This section follows a search for the strain along [001] under uniaxial stress that brings the mean nearest-neighbour distance of Pt6WMo2 (C2/m) to 2.715 Å, with a tolerance of 0.001 Å, based on PBEsol runs in SIESTA. Runs are available at -2.4, -1.6, -0.8 and 0 % and at no other settings, which means the setting in question can only be one of these.

The first run, at -1.6 %, gives 2.703 Å. It is known that stretching a crystal usually moves its atoms apart. With the current value too low, this pointed the search toward 0 %, and the run there gave 2.717 Å. The runs at -1.6 % and 0 % fall on either side of the target, and a run at -0.8 %, between them, gives 2.710 Å. Here the search stops short of success: the target 2.715 Å lies between the results for -0.8 % and 0 %, with no setting in between, and neither result is within the tolerance. The closer one is 0 %, at 2.717 Å, and linear interpolation suggests about -0.23 %.